## CaZrPd4P4 (C2/m): setting the strain normal to the plane by biaxial strain in the (100) plane

Calculations in VASP 6.6.1 with r2SCAN are used here. They should find the biaxial strain in the (100) plane at which CaZrPd4P4 (C2/m) reaches a strain normal to the plane of −0.6 %, within 0.1 %. The choice of settings is fixed. Calculations can be done at -1, -0.5, +0.5 and +1 %, and at no other values.

The search begins at −0.5 %, with a result of 0.7 %. Here the result is too high. It is known that a crystal that is stretched in a plane usually gets thinner across it. Following this, we try +1 %. It yields −1.1 %. A straight line through the last two runs reaches the target near +0.58 %. The closest available setting is +0.5 %. It gives −0.6 %. This is within the tolerance. The search ends.